Finding the thickness of a film with (001) faces that gives CoSi (P2_13) a set mean nearest-neighbour distance

The chgnet package calculations with CHGNet 0.3.0 guide the search. The target is a mean nearest-neighbour distance of 2.2911 Å for CoSi (P2_13), within 0.0009 Å. We vary the thickness of a film with (001) faces. We can run the calculation only at 4.4, 6.6, 8.9 and 11.1 Å.

The first run, at 11.1 Å, gives 2.2953 Å. The first run used a setting at one end of the range and gave a value that is too high. Only settings on one side remain. The next run therefore uses 6.6 Å, which gives 2.2887 Å. The results at 6.6 Å and 11.1 Å bracket the target. The next run, at 8.9 Å, lies between them and yields 2.2909 Å. The result is within the tolerance, so no further run is needed.